For K2MgHfO4 (C2/m), which strain along [001] under uniaxial stress brings the minimum direct gap to 3.73 eV, within 0.01 eV? Each trial is a PBEsol calculation in VASP 6.6.1. The available settings are -2, -1, 0, +1 and +2 %. There are no runs at any other setting.

The first run is at 0 % and gives 3.78 eV.

That is too high, and one run does not tell us which way to go. So a second run at +1 %: it gives 3.83 eV.

A straight line through the last two runs reaches the target at about −1.0 %. The nearest available setting is −1 %, which gives 3.73 eV.

That is close enough to 3.73 eV, within the tolerance, so the search ends after three runs.